**Which of the crystals that contain phosphorus reaches the target minimum direct gap**

Among 12 crystals that contain phosphorus, we look for a minimum direct gap of 1.70 eV, within 0.06 eV, and run r2SCAN in GPAW on one candidate at a time. We take the crystal structures as relaxed with PBEsol and do not relax them again.

The known mean atomic mass of all candidates appears in the table below.

```
candidate,structure,mean atomic mass (u)
AlGa2BP4,Pm,38
Ga5InAs3P3,Pm,65
K3Li3AsP,R3m,31
AlInP2,R3m,51
B2SbP,P3m1,44
Al2SbP,P3m1,52
AlGaInP3,Imm2,51
NaPTeH2O3,Cm,29
AlGa2As2P,C2,58
Al2InP3,Imm2,44
In3SbP2,I-4m2,88
Ga4SbAsP2,Pmm2,67
```

The choice follows a trend in earlier results for crystals that contain phosphorus: a higher mean atomic mass usually comes with a smaller minimum direct gap. The search starts with Ga5InAs3P3 and yields 1.31 eV. Since the value lies below the target, we choose a lower mean atomic mass and calculate AlGa2As2P (58 u), which gives 1.75 eV. That matches the target of 1.70 eV, and the search stops after two runs.